On the share of Mg replaced by Ca required for a given density in MgCl2 (CdI2 type)

At which share of Mg replaced by Ca does the density of MgCl2 (CdI2 type) reach 2.332 g/cm³, within 0.008 g/cm³? This was determined by PET-MAD-S 1.6+D3(BJ) calculations in UPET 0.3.1. The setting may take the values 0, 25, 50, 75 and 100 % and no others.

The value obtained at 0 %, the starting point, is 2.400 g/cm³. With the first run at the outermost setting and its value too high, only settings on the opposite side are left to consider. The next run, at 25 %, gives 2.351 g/cm³.

The previous step approached the target without reaching it. A run further along, at 75 %, gives 2.269 g/cm³. With the target bracketed by 25 % and 75 %, a run at 50 %, between the two, gives 2.311 g/cm³. Neither 25 % nor 50 %, the two neighbouring settings whose results enclose 2.332 g/cm³, comes within the tolerance. The nearer result belongs to 25 % and amounts to 2.351 g/cm³. A linear estimate between the two points gives about 37 % for the target.